At which pressure does the band gap of CsPbI2Br (P4/mmm) reach 1.20 eV, within 0.03 eV? Calculations with PBEsol in Quantum ESPRESSO answer this question. Runs are restricted to 0, 1, 2 and 4 GPa, and no intermediate settings can be computed.

The search begins at 1 GPa, which gives 1.02 eV. The result falls short of the target. To find which way to move, a second run is made at 2 GPa, with 0.86 eV. According to a straight line through the last two runs, about −0.1 GPa should meet the target. The run at 0 GPa, the closest setting, gives 1.20 eV. This lies within the tolerance, and the search ends here.